Which of 8 crystals that contain indium has a band gap of 2.6 eV, within 0.1 eV? To answer this, WC calculations in Elk were run for one candidate at a time. Structure relaxation had been done earlier with r2SCAN.

The table below gives the known mean atomic mass of every candidate.

```
candidate	mean atomic mass (u)
AlInAs2 (P3m1)	72.91
AlIn2Sb2As (I-4m2)	95.84
In5SbAs4 (I-4m2)	99.55
AlInP2 (P3m1)	50.94
In2CdSe4 (I-4)	93.99
AlInO3 (R-3)	37.96
ScInCu2 (Heusler)	71.72
Y3InC (Pm-3m)	78.71
```

Earlier results for crystals that contain indium showed that those with a higher mean atomic mass mostly had a smaller band gap. This trend guided the choice of candidates. Candidate 1, AlInP2, gave a band gap of 1.4 eV. Too low. A lower mean atomic mass was sought, and AlInO3, at 37.96 u, gave 2.6 eV. With this result inside the tolerance, the crystal was identified and no further candidates were examined. The search used two runs.